The search covers 10 films with (111) faces, looking for an electron affinity of 3.701 eV within 0.200 eV. I calculated the electron affinity for one candidate at a time, with PBEsol in GPAW 26.7.0. For the crystal structures, a relaxation with another method, PBE, was done first. From earlier calculations, the band gap of each candidate is already known:

```json
[
  {"candidate": "TeS3(111)", "crystal structure": "Im-3m", "film": "9.6 Å", "band gap (eV)": 0.16},
  {"candidate": "Si(111)", "crystal structure": "diamond", "film": "12.6 Å, H-capped", "band gap (eV)": 0.97},
  {"candidate": "CaF2(111)", "crystal structure": "–", "film": "13 Å, F at the surface", "band gap (eV)": 6.64},
  {"candidate": "Cs2PbCl6(111)", "crystal structure": "Fm-3m", "film": "18.8 Å", "band gap (eV)": 1.47},
  {"candidate": "Cu2O(111)", "crystal structure": "Pn-3m", "film": "12.4 Å", "band gap (eV)": 0.43},
  {"candidate": "Rb2TiCl6(111)", "crystal structure": "Fm-3m", "film": "17.7 Å", "band gap (eV)": 2.18},
  {"candidate": "Ca2BrF3(111)", "crystal structure": "–", "film": "13 Å, Br at the surface", "band gap (eV)": 4.16},
  {"candidate": "BaF2(111)", "crystal structure": "fluorite", "film": "7.2 Å", "band gap (eV)": 6.08},
  {"candidate": "CdF2(111)", "crystal structure": "fluorite", "film": "15.8 Å", "band gap (eV)": 2.87},
  {"candidate": "Rb2SnBr6(111)", "crystal structure": "Fm-3m", "film": "12.7 Å", "band gap (eV)": 1.44}
]
```

Among films with (111) faces, a larger band gap has mostly gone with a smaller electron affinity in earlier results. I used that to guide the choice.

1. For the first run I took Cu2O(111), and the result is 4.031 eV.
2. Too high, so the next choice is a crystal whose band gap is larger. That is Si(111), at 0.97 eV, and it comes out at 3.656 eV.

This is close enough to the target of 3.701 eV, so the search ends here, after two runs.